## Finding the strain along [0001] under uniaxial stress that gives Al3InN4 (P3m1) a chosen band gap

Our goal: tune the strain along [0001] under uniaxial stress until the band gap of Al3InN4 (P3m1) comes to 1.69 eV, to within 0.01 eV. Each run is an LDA calculation done in ABINIT. One thing to keep in mind is that the structures were relaxed with PBEsol before these calculations were done. Keep in mind that runs are possible only at -3.6, -2.4, -1.2 and 0 %, and at no other setting.

At 0 %, our first calculation comes out at 1.49 eV.

Starting at the edge of the available settings gave a value below what we want. Nothing lies past that edge, so the search can only continue inward, with −1.2 %. That run gives 1.59 eV.

From the last two runs, a linear estimate says about −2.4 %. We go to −2.4 %, as close as we can get, and the result is 1.68 eV.

This is close enough to 1.69 eV, and we can stop after three runs.

The table below lists every run from this section, in the order we ran them.

\begin{tabular}{lr}
\hline
strain (\%) & band gap (eV) \\
\hline
0 & 1.49 \\
-1.2 & 1.59 \\
-2.4 & 1.68 \\
\hline
\end{tabular}